# Setting the volume per atom of Pt6Si2Ge (Fmmm) by biaxial strain in the (001) plane

Calculations with PBEsol in GPAW determine at which biaxial strain in the (001) plane the volume per atom of Pt6Si2Ge (Fmmm) reaches 15.56 Å³, to within 0.03 Å³. Calculations are available only at -0.8, 0, +0.8 and +1.6 %.

Run one, at 0 %: 15.72 Å³. The current value is too high, and stretching a crystal usually gives it more volume. This points to -0.8 % as the next setting. It gives 15.56 Å³. The result lies close enough to 15.56 Å³, within the tolerance, and the search is complete.